The aim of this search is to identify, among 13 crystals of four elements, one whose effective electron mass equals 0.351 mₑ to within 0.030 mₑ. Each candidate was calculated individually with CP2K 2026.2 at the PBE level. For reference, the values of minimum direct gap obtained in earlier calculations are summarised below for all candidates.

```
candidate,structure,minimum direct gap (eV)
Ca2TiGeO6,P4/mmm,2.4
TaAl2SbO8,P2,2.5
YTaGe2O8,I-4m2,3.4
ScAl2In2N5,R3m,1.2
ScZn2Al3O8,Cm,2.8
Li3NbTe4O12,P1,3.1
NaLaTi2O6,Amm2,2.4
La2Zr3ZnO10,I-4m2,2.8
BaZrSn2O7,Imma,2.1
BaSrTi2O6,Pmm2,2.3
Mg2HfSiO6,R3,4.9
LiTa2AgO6,Cmmm,1.8
Li2AlInTe4,I-4,1.7
```

The choice of the next candidate draws on earlier results for crystals of four elements, in which a larger minimum direct gap was mostly accompanied by a larger effective electron mass. For YTaGe2O8, taken first, the result is 0.447 mₑ. This is too high, so a crystal with a smaller minimum direct gap was chosen next: ScZn2Al3O8, with a minimum direct gap of 2.8 eV. It gives 0.363 mₑ. This is the crystal sought, identified after two runs.